For HgS (zinc blende), the band gap depends on the thickness of a film with (110) faces. Using r2SCAN in VASP, we search for the thickness of a film with (110) faces that gives 0.50 eV, within 0.06 eV. Consider only 4.2, 10.4, 16.6 and 22.9 Å, since runs at any other setting are not possible here.

At 22.9 Å, the calculation yields 0.32 eV.

At the outermost setting the value is too low. The remaining candidates all lie on one side, and the next is 10.4 Å. This run gives 0.76 eV.

The target lies between the results at 10.4 Å and 22.9 Å. The next run is therefore at 16.6 Å, between them. It gives 0.52 eV.

The result is within the tolerance of the target value, so no further run is needed. The search took three runs.

For reference, every run is collected in the following table, in order of execution.

| thickness (Å) | band gap (eV) |
|---|---|
| 22.9 | 0.32 |
| 10.4 | 0.76 |
| 16.6 | 0.52 |